Target volume per atom of YAlInN3 (P4mm): scan over pressure

The aim was to find the pressure at which the volume per atom of YAlInN3 (P4mm) reached 12.26 Å³, within 0.04 Å³. This was answered with MACE-MPA-0 calculations in MACE 0.3.16. No runs were possible between or beyond the listed settings, which were 0, 3, 6 and 12 GPa.

At 0 GPa, the first run gave 12.47 Å³.

With the value so far too high, the search moved to the side indicated by the physics, because pressure lowers the volume per atom. The run at 3 GPa gave 12.26 Å³. With this the target was reached within the tolerance. The search took two runs in total.